**Control of the density of NbP (I4_1md) through the biaxial strain in the (100) plane**

At which biaxial strain in the (100) plane does the density of NbP (I4_1md) come to 6.61 g/cm³, within 0.01 g/cm³? We answered this with PBE calculations in VASP. Only -2.4, -1.6, -0.8 and 0 % are available as settings for the runs.

At 0 %, the result is 6.44 g/cm³.

It is known that stretching a crystal usually lowers its density. The result so far was too low, so the next setting was -0.8 %. This gave 6.49 g/cm³.

The linear estimate is -2.72 %. The nearest setting we can use is -2.4 %. It gives 6.61 g/cm³.

With 6.61 g/cm³ at -2.4 %, the target is met after three runs.